Screening crystals of four elements by band gap

We look for a crystal with a band gap of 2.849 eV, within 0.200 eV. There are 12 crystals of four elements to choose from. Each candidate is calculated on its own, with PBE0@PBE in GPAW. We did not relax the structures with the same method. The relaxation was done before, with PBE.

We already know the mean atomic mass of all candidates. The table gives it.

```
candidate           mean atomic mass (u)
Y2GaInN4 (P-42m)                      52
SnPbTeSe (R3m)                       133
YTaSi2O8 (I-4m2)                      38
Mg4SiSnO8 (F-43m)                     27
Al3Ga2As2P3 (Cm)                      46
Mg3ZnTeS3 (Amm2)                      45
Sr2ZrHfO6 (Pmna)                      54
Zn3CdTeSe3 (Pmm2)                     84
AlIn3As2P2 (Pm)                       73
ZrHfPb2O6 (P4/mmm)                    78
Zn2Cd2SeS3 (Fmm2)                     66
SiGeSnS6 (Cc)                         46
```

For crystals of four elements, earlier results show that a higher mean atomic mass mostly goes with a smaller band gap. We use this to pick the next candidate.

The search begins with AlIn3As2P2, which gives 1.763 eV.

Too low. We move to a lower mean atomic mass and choose Sr2ZrHfO6, whose mean atomic mass is 54 u. The result is 6.276 eV.

From the last two points, a straight line suggests a mean atomic mass near 68 u. We take Zn2Cd2SeS3, which has 66 u. The result is 2.781 eV.

This is the crystal we were looking for.